**Co3NiSi8 (I4/mmm): tuning the density through the biaxial strain in the (001) plane**

Calculations with PBE in CP2K 2026.2 are used to find a biaxial strain in the (001) plane for Co3NiSi8 (I4/mmm). At that setting, the density should equal 4.906 g/cm³ within 0.005 g/cm³. Runs are possible at 0, +0.75, +1.5 and +2.25 %, and at no other setting.

At 0 %, the starting point, the value is 4.935 g/cm³. The current value is too high. We recall that stretching a crystal usually lowers its density. This points to +1.5 % as the next setting, and the calculation gives 4.875 g/cm³. A straight line through the two latest results suggests about +0.73 %. Since +0.75 % is the nearest setting, we run there. It gives 4.906 g/cm³. That value falls within the tolerance, and the search stops here.

For reference, the runs are listed below in the order in which they were made.

| strain (%) | density (g/cm³) |
|---|---|
| 0 | 4.935 |
| 1.5 | 4.875 |
| 0.75 | 4.906 |